## Finding the share of Zn replaced by Cd that gives Zn2BeTe3 (Imm2) the band gap we want

Here is how I looked for the share of Zn replaced by Cd that brings the band gap of Zn2BeTe3 (Imm2) to 1.410 eV, within 0.020 eV. All runs used PBE in GPAW. Relaxation of the structures was done earlier, with PBEsol. The setup allows runs at 0, 25, 50, 75 and 100 %, but not at any other setting.

Starting at 100 %, the calculation gave 1.330 eV. After the first result came back too low at an end of the range, the search could only go one way. 50 % was next in line and returned 1.646 eV. With the target between the values at 50 % and 100 %, the next setting was 75 %, which gave 1.453 eV. Neither of the adjacent settings 75 % and 100 % gets within the tolerance, although 1.410 eV lies between what they give. The best of them is 75 %, with 1.453 eV. By linear interpolation the target would be reached at about 84 %, which is not one of the available settings.